### Density among crystals that contain chlorine

Target: density of 2.5 g/cm³, tolerance 0.1 g/cm³, among 11 crystals that contain chlorine. Density is computed per candidate, using rev-vdW-DF2 in CP2K. Candidates with their known mean atomic mass:

| candidate | structure | mean atomic mass (u) |
|---|---|---|
| SrCaCl4 | R-3m | 44.92 |
| CuCl | zinc blende | 49.50 |
| Rb2Sn2I3Cl3 | Pmmm | 89.54 |
| Cs2CuBiCl6 | Fm-3m | 75.10 |
| K2PtCl6 | Fm-3m | 54.00 |
| SrCaBrCl3 | R3m | 52.33 |
| TiCl4 | P2/c | 37.93 |
| CsSrBrCl2 | P4mm | 74.27 |
| Li5PS4Cl2 | Amm2 | 22.07 |
| ScTaSb2Cl2 | P2/m | 90.05 |
| HfTiCl8 | P-1 | 51.00 |

Among crystals that contain chlorine, earlier results link a higher mean atomic mass to a higher density in most cases. The search uses this to pick the next candidate.

1. Starting with CuCl, the density comes out as 4.2 g/cm³.
2. Result too high. Next candidate Li5PS4Cl2, mean atomic mass 22.07 u, lower than before. Result 2.0 g/cm³.
3. Result too low. Next candidate TiCl4, mean atomic mass 37.93 u, higher than before. Result 2.5 g/cm³.

This crystal is the one the search was looking for.